### Biaxial strain in the (0001) plane required for a given Fermi velocity of Ti2CN (R-3m)

For Ti2CN (R-3m), the biaxial strain in the (0001) plane was sought at which the Fermi velocity equals 6.04 ×10⁵ m/s to within 0.01 ×10⁵ m/s, using Quantum ESPRESSO 7.5 with PBEsol. Calculations are available only at 0, +1, +2 and +3 %.

Starting at 0 % gave 6.13 ×10⁵ m/s. The first run was made at the extreme end of the available settings, and its result was too high. Only settings on one side therefore remain, and +1 % was taken next. It gave 6.05 ×10⁵ m/s. With 6.05 ×10⁵ m/s at +1 %, the target is met, and the search ends after two runs.